# Crystals of space group Amm2: selection by mean nearest-neighbour distance

Among 12 crystals of space group Amm2, a crystal with a mean nearest-neighbour distance of 1.96 Å, to within 0.03 Å, was sought. Candidates were calculated one after another with MACE-MPA-0, using MACE 0.3.16.

The following table gives the mean atomic mass of each candidate, which was known before the search began.

```
candidate      mean atomic mass (u)
LaNbPb2O6                     74.22
Li2NbBiO6                     41.18
Mg3Zn5O8                      32.99
Ca2ZrTiO6                     31.52
Cu4Hg2GeSnSe8                 92.40
Sr4Ga2PN                      66.86
La4Se3S2O2                    80.79
BaZr2SnO6                     53.45
BaHf2SnO6                     70.90
BaTi2SnO6                     44.78
Cu4Hg2GeSnS8                  68.95
Sr2ZrSnO6                     48.12
```

In earlier results for crystals of space group Amm2, crystals whose mean atomic mass was higher mostly also had a larger mean nearest-neighbour distance. Candidates were chosen with this in mind.

The first candidate was La4Se3S2O2, whose mean nearest-neighbour distance came out as 2.60 Å. To lower the result, a candidate with a lower mean atomic mass was selected, namely Mg3Zn5O8 (32.99 u). It gave 1.97 Å. The value agreed with the target of 1.96 Å, so this crystal was taken as the one sought.